Which of the crystals that contain sodium meets a set maximum zone-centre phonon frequency without LO shift

We search 11 crystals that contain sodium for one with a maximum zone-centre phonon frequency without LO shift of 758 cm⁻¹, within 20 cm⁻¹, computing candidates one by one with MACE-MPA-0 in MACE.

From earlier calculations, the mean nearest-neighbour distance of every candidate is already known:

\begin{tabular}{lr}
\hline
candidate & mean nearest-neighbour distance (Å) \\
\hline
NaMnF3 (cubic perovskite) & 2.280 \\
NaSbO3 (P4/mbm) & 2.089 \\
CsNaCd8As6 (Pmmm) & 2.895 \\
Na3As (Fm-3m) & 3.084 \\
NaLaHf2O6 (I-42m) & 2.176 \\
NaAlH4 (I-4m2) & 1.773 \\
NaLiV2Se4 (P2/m) & 2.656 \\
NaNiO2 (C2/m) & 2.039 \\
NaNb2AlO6 (P4/mmm) & 2.179 \\
Na7LiO4 (C2/m) & 2.170 \\
Na3Bi (Fm-3m) & 3.329 \\
\hline
\end{tabular}

Among crystals that contain sodium, a larger mean nearest-neighbour distance has mostly gone with a lower maximum zone-centre phonon frequency without LO shift in earlier results, and the search uses this as a guide.

1. The first candidate is NaLiV2Se4, with a maximum zone-centre phonon frequency without LO shift of 225 cm⁻¹.
2. Since the result falls short, the next pick has a smaller mean nearest-neighbour distance: NaSbO3 at 2.089 Å, yielding 749 cm⁻¹.

This crystal is the one sought, so the search ends after two runs.